Locating a chosen Debye temperature among crystals that contain oxygen

Calculations with SevenNet-l3i5, carried out in SevenNet 0.13.0 for one candidate after another, are used to find which of 13 crystals that contain oxygen has a Debye temperature of 723.6 K within 9.0 K. Values of the volume per atom, known from earlier calculations, are available for all candidates and are gathered below.

| candidate | structure | volume per atom (Å³) |
|---|---|---|
| Ca6SiGeO2 | P4/mmm | 21.17 |
| MgHfO3 | Cm | 10.96 |
| CdSi2SnO6 | C2/c | 13.37 |
| La2ScAlO6 | R-3 | 12.34 |
| NaLaTiO4 | I4mm | 13.15 |
| Mg4ZnO5 | Immm | 9.75 |
| Na4SiGeS5O | Cm | 23.38 |
| Cd4SiSnO8 | F-43m | 13.41 |
| Na2TaSbO6 | R-3 | 12.05 |
| NaAgO | P4/mmm | 16.05 |
| CaTaNO2 | P4mm | 13.55 |
| Hf2SiGeO8 | I-4 | 10.22 |
| HfZn2SnO6 | R3 | 11.82 |

Within crystals that contain oxygen, earlier results show the Debye temperature mostly falling as the volume per atom rises, so that a larger volume per atom points to a lower Debye temperature. This guides the selection.

The search starts with Hf2SiGeO8. Its Debye temperature is 518.0 K. This is too low, so a crystal with a smaller volume per atom comes next: Mg4ZnO5, with 9.75 Å³. It gives 723.3 K. This crystal is the one sought, and the search ends after two runs.